# Finding the strain along [001] under uniaxial stress that sets the basal-plane product of resistivity and mean free path of IrO2 (rutile)

Goal: find the strain along [001] under uniaxial stress that gives IrO2 (rutile) a basal-plane product of resistivity and mean free path of 10.96 ×10⁻¹⁶ Ω m², to within 0.04 ×10⁻¹⁶ Ω m². Each run is a PBEsol calculation in the unnamed code. Calculations exist for -3, -1.5, 0, +1.5 and +3 % and for no other settings.

The first run, at 0 %, gives 10.65 ×10⁻¹⁶ Ω m². Below target. With only one run the direction is unclear, so we test +3 %, which gives 10.96 ×10⁻¹⁶ Ω m². This meets the target: +3 % gives 10.96 ×10⁻¹⁶ Ω m². The search took two runs.